Target mean nearest-neighbour distance for ZnCdH2F2 (Cmmm): search over pressure

At which pressure does the mean nearest-neighbour distance of ZnCdH2F2 (Cmmm) come to 1.84 Å, within 0.01 Å? Calculations with PBEsol in GPAW are used to answer this. Calculations are available only at the following settings: 0, 5, 10 and 15 GPa.

Run 1 is made at 0 GPa and gives 1.89 Å.
It is known that pressure usually brings the atoms closer together. As the value was too high, the search moved to 5 GPa, and the result was 1.86 Å.
From a straight line through the two latest runs, the target lies at about 8.3 GPa. The nearest setting available is 10 GPa. It gives 1.84 Å.
The deviation from the target is within the tolerance. The search therefore ends.